The search covers 9 crystals that contain oxygen. Target: a band gap of 6.029 eV, within 0.200 eV. Each run is one PBE+D3(BJ) calculation in SIESTA for one candidate. These calculations start from structures relaxed with PBEsol. Each candidate has a known mean atomic mass, as follows:

| candidate | structure | mean atomic mass (u) |
|---|---|---|
| Ca2Mg2OF6 | Pmmn | 23.5 |
| Ge2N2O | Cmc2_1 | 37.9 |
| MgZnSn2O6 | R3 | 42.3 |
| SiO2 | P6_222 | 20.0 |
| SiGe3N4O2 | P1 | 33.4 |
| CdO | wurtzite | 64.2 |
| Si3GeN4O2 | P1 | 24.5 |
| Na4GeO4 | P-1 | 25.4 |
| AlInCu2O4 | P-3m1 | 41.6 |

We use a trend from earlier results. In crystals that contain oxygen, the band gap is mostly smaller when the mean atomic mass is higher. We start with MgZnSn2O6. The result is 2.019 eV. Too low. We move to a lower mean atomic mass and pick SiO2, whose mean atomic mass is 20.0 u. This gives 5.912 eV. So this is the crystal we were looking for.